The question is which biaxial strain in the (001) plane brings the minimum optical phonon frequency of CdTe (zinc blende) to 127.64 cm⁻¹, within 0.40 cm⁻¹. It is answered by PBE calculations carried out with VASP. Runs are available at -2.4, -1.2, +1.2 and +2.4 % and at no intermediate or further settings.

The run at -1.2 % is the first and gives 132.61 cm⁻¹.

The first value exceeds the target. To find which way to go, +2.4 % is tried next, which gives 125.29 cm⁻¹.

The straight line through the two most recent results crosses the target at about +1.2 %. At +1.2 %, the nearest setting available, the result is 127.78 cm⁻¹.

This is sufficiently close to the target of 127.64 cm⁻¹, so the search ends after three runs.